We ask which of 13 crystals that contain scandium has an effective electron mass of 0.824 mₑ, within 0.020 mₑ. The effective electron mass is calculated with vdW-DF-C09 in SIESTA, one candidate at a time. All calculations start from crystal structures that were first relaxed with PBEsol. As a starting point, the following table gives the band gap of each candidate, taken from earlier calculations.

```
candidate           band gap (eV)
ScAlInN3 (Cm)               2.082
ScInN2 (R3m)                1.375
Na2ScInF6 (Fm-3m)           2.578
ScAlInN3 (C2/c)             1.951
ScBiO3 (R3c)                3.059
Sc2Ga3Sb5 (Imm2)            0.489
La2ScInO6 (P2_1/c)          4.251
ScInAg2F6 (Fm-3m)           0.388
Y2Sc2AlGaN6 (C2)            0.699
ScAl3In2N6 (P3m1)           0.868
ScAlInN3 (C2/m)             1.932
Sc3In2N5 (R-3m)             0.633
Y2ScInN4 (R3m)              0.777
```

Earlier results give a useful pointer here: among crystals that contain scandium, those with a larger band gap tend, in most cases, to have a larger effective electron mass as well. We begin with Y2ScInN4, for which the calculation gives 0.361 mₑ. Being below the target, this result leads us to ScBiO3, which has a larger band gap of 3.059 eV. The calculation returns 0.735 mₑ. Since the value is too low, we move to a crystal with a larger band gap, namely La2ScInO6 at 4.251 eV. Its result is 0.834 mₑ. Since this result falls within the tolerance, this is the crystal that was sought, found after three runs.